Dependence of the lattice parameter c of AlAgO2 (R-3m) on share of Al replaced by Sc

The search determines the share of Al replaced by Sc at which the lattice parameter c of AlAgO2 (R-3m) reaches 18.5248 Å to within 0.0100 Å, using MACE-MPA-0+D3(BJ) calculations in MACE 0.3.16. The runs are restricted to 0, 33.3, 66.7 and 100 %.

Run one, at 100 %, gives 18.8051 Å. With the first run at the end of the range already too high, the remaining candidates lie on one side. Of these, 66.7 % comes next and gives 18.6461 Å. By a straight line through the two latest runs, the target lies at about 41 %, so 33.3 % is next, giving 18.6000 Å. Going further in the same direction, the run at 0 % gives 18.5222 Å. As this lies within the tolerance, no further runs are needed. The search took four runs.

All runs are summarized below in the order in which they were carried out.

| share replaced (%) | c (Å) |
|---|---|
| 100 | 18.8051 |
| 66.7 | 18.6461 |
| 33.3 | 18.6000 |
| 0 | 18.5222 |